**Tuning the volume per atom of SiO2 (rutile) by biaxial strain in the (001) plane**

The biaxial strain in the (001) plane is sought at which SiO2 (rutile) has a volume per atom of 7.64 Å³, with a tolerance of 0.03 Å³. Calculations with BKS in LAMMPS decide the question. Calculations are available only at the following settings: -3, -1.5, 0, +1.5 and +3 %.

The first run, at -3 %, gives 7.32 Å³. It is known that stretching a crystal usually gives it more volume. With the present value too low, the next run uses 0 % and gives 7.62 Å³. With this result the target of 7.64 Å³ is reached within the tolerance, and the search stops.